**Tuning the lattice parameter b of Sb2Te3 (C2/m) by adjusting the pressure**

The question here is at which pressure the lattice parameter b of Sb2Te3 (C2/m) reaches 4.1941 Å, within 0.0060 Å. We answer it with PBE+D3(BJ) calculations in VASP 6.6.1. Only the settings 0, 1, 2 and 4 GPa were available for the runs.

A first calculation at 0 GPa gives a value of 4.2423 Å. With the value too high, the choice of the next setting follows from the fact that pressure usually shortens the lattice parameters. Accordingly, 2 GPa is tried next, and it yields 4.1927 Å. This is within the tolerance, and the search ends with two runs in total. For reference, interpolation between the runs gives about 1.94 GPa as the setting for exactly 4.1941 Å.